We search among 10 films with (100) faces for one with an ionisation energy of 7.815 eV within 0.080 eV, computing one candidate after the other with r2SCAN in VASP.

Earlier calculations supply the mean nearest-neighbour distance for all candidates. We list them in the table below.

```
candidate       crystal structure    film  mean nearest-neighbour distance (Å)
AlIn2Sb3(100)               I-4m2   6.9 Å                                2.761
LiC(100)                     Immm  10.9 Å                                1.712
Sr2HfSnO6(100)               I4/m   5.7 Å                                2.083
In5Sb2As3(100)              I-4m2   4.4 Å                                2.656
ZrSe2(100)                 Pca2_1  13.3 Å                                2.604
K2S3(100)                  Cmc2_1   3.6 Å                                2.453
BaCdAsF(100)               P4/nmm   8.8 Å                                2.618
Ag3PS4(100)                Pmn2_1   7.5 Å                                2.202
Mg4ZnO5(100)                 C2/m  17.2 Å                                2.021
CaSO4(100)                   Cmcm   7.0 Å                                1.619
```

To choose candidates, we use a trend from earlier results: among films with (100) faces, a larger mean nearest-neighbour distance mostly comes with a lower ionisation energy.

The search begins with BaCdAsF(100) and obtains 3.586 eV. That is too low, so we take a crystal with a smaller mean nearest-neighbour distance: CaSO4(100), with 1.619 Å. It gives 7.830 eV. With this the target 7.815 eV is reached, and this crystal is our answer. The search uses two runs.